## Screening crystals of space group P-3m1 for a target effective electron mass

This example shows how to search 9 crystals of space group P-3m1 for an effective electron mass of 0.214 mₑ, to within 0.020 mₑ, by calculating the effective electron mass of one candidate at a time with PBEsol in VASP 6.6.1.

Here is the minimum direct gap of each candidate, as found in earlier calculations.

```json
[
  {"candidate": "Na4PdPtC4", "minimum direct gap (eV)": 0.533},
  {"candidate": "Sc3GaCu4O8", "minimum direct gap (eV)": 1.371},
  {"candidate": "Li6I3N", "minimum direct gap (eV)": 2.208},
  {"candidate": "Y2Ge2Te5", "minimum direct gap (eV)": 0.897},
  {"candidate": "Ca2PF", "minimum direct gap (eV)": 0.418},
  {"candidate": "K2BaMgP2O8", "minimum direct gap (eV)": 5.548},
  {"candidate": "SrMg2Bi2", "minimum direct gap (eV)": 0.512},
  {"candidate": "Ca3P2", "minimum direct gap (eV)": 1.654},
  {"candidate": "Rb2LiRhBr6", "minimum direct gap (eV)": 1.417}
]
```

For crystals of space group P-3m1, earlier results suggest that the effective electron mass is mostly larger where the minimum direct gap is larger. This is our guide in choosing the next candidate.

The search starts with Ca3P2, for which we obtain 0.590 mₑ. We are above the target, so we go to Ca2PF, whose minimum direct gap is smaller at 0.418 eV. This gives 0.206 mₑ. This is within the tolerance, so this crystal is the one we were looking for.